Matching a target ionisation energy within films that contain selenium

I search 12 films that contain selenium for an ionisation energy of 6.082 eV, within 0.050 eV, calculating each candidate in turn with PBEsol in VASP 6.6.1. I list below the known mean nearest-neighbour distance of the candidates, as obtained in earlier calculations.

| candidate | crystal structure | film | mean nearest-neighbour distance (Å) |
|---|---|---|---|
| Zn4SeS3(010) | Cm | 5.8 Å | 2.283 |
| AlInAg2Se4(100) | I-4 | 15.0 Å | 2.454 |
| ZnCdTeSe(11-20) | P3m1 | 4.3 Å | 2.479 |
| Zn3Te2Se(100) | Imm2 | 8.4 Å | 2.470 |
| Bi3SbTe5Se(010) | Cm | 8.6 Å | 2.814 |
| MgZn2Te2Se(100) | Imm2 | 6.4 Å | 2.530 |
| Ge4SnTe4Se(11-20) | R3m | 6.3 Å | 2.660 |
| MgZnSe2(11-20) | P3m1 | 10.2 Å | 2.445 |
| Ag2Se(010) | Cmcm | 7.8 Å | 2.502 |
| MgZn3Se2S2(11-20) | P3m1 | 5.9 Å | 2.339 |
| MgSe(110) | zinc blende | 12.6 Å | 2.532 |
| PdSbSe(001) | P2_13 | 6.3 Å | 2.564 |

For films that contain selenium, earlier results link a larger mean nearest-neighbour distance to a lower value of ionisation energy in most cases. I pick candidates with this in mind. I start with Ag2Se(010), which gives 5.161 eV. Since this falls short, the next candidate should have a smaller mean nearest-neighbour distance. I choose MgZn3Se2S2(11-20), at 2.339 Å, and get 6.007 eV. From the last two results, a linear estimate puts the target at a mean nearest-neighbour distance of about 2.325 Å. Among the remaining crystals, Zn4SeS3(010) is closest with 2.283 Å. It gives 6.117 eV. This is the crystal I was looking for, so the search ends here.